The aim is to find, among 14 antimony-doped crystals, a crystal with a change in volume per atom of 1.725 %, to within 0.100 %. Each candidate is calculated in turn with MACE-MPA-0 in MACE 0.3.16. Earlier calculations give the distance to the site's neighbours of each candidate:

```
candidate	crystal structure	defect	mean distance to neighbours (Å)
SnSe	rock salt	Sb-doped, cell of 32 atoms	2.98
Si3Ge5Sn2	R3m	Sb-doped, cell of 30 atoms	2.72
CdTe	zinc blende	Sb-doped, cell of 32 atoms	2.80
BaNb4O6	P4/mmm	Sb-doped, cell of 33 atoms	2.21
Sr2RuO4	I4/mmm	Sb-doped, cell of 35 atoms	1.99
MgZnCd2Te4	Amm2	Sb-doped, cell of 32 atoms	2.76
In2Si2O7	Fd-3m	Sb-doped, cell of 44 atoms	2.01
Ga5BAs6	Pmm2	Sb-doped, cell of 24 atoms	2.61
Ti3Si3N8	P-6	Sb-doped, cell of 28 atoms	1.99
TiO2	Pbca	Sb-doped, cell of 48 atoms	2.01
TiVO4	P-42_1m	Sb-doped, cell of 24 atoms	2.01
SiGe6	Cm	Sb-doped, cell of 28 atoms	2.63
Cd4TeSe3	P4/mmm	Sb-doped, cell of 32 atoms	2.95
Si3SnC4	P3m1	Sb-doped, −1.5% biaxial strain in the (0001) plane, cell of 32 atoms	2.17
```

Earlier results for antimony-doped crystals show that those with a larger distance to the site's neighbours mostly have a smaller change in volume per atom. I use this to guide the choice.

My first run is for Sb-doped Cd4TeSe3. The change in volume per atom is -0.355 %. That is too low, so I turn to a crystal with a smaller distance to the site's neighbours: Sb-doped BaNb4O6, at 2.21 Å. It gives 2.170 %. That is too high, so I turn to a crystal with a larger distance to the site's neighbours: Sb-doped Ga5BAs6, at 2.61 Å. It gives 2.055 %. Too high. I pick Sb-doped Si3Ge5Sn2, with a larger distance to the site's neighbours of 2.72 Å, and get 0.350 %. From a straight line through the two latest results, the target lies near a distance to the site's neighbours of 2.63 Å. Sb-doped SiGe6, with 2.63 Å, is closest and gives 1.630 %. The result is close enough to 1.725 %. I take this crystal as the answer.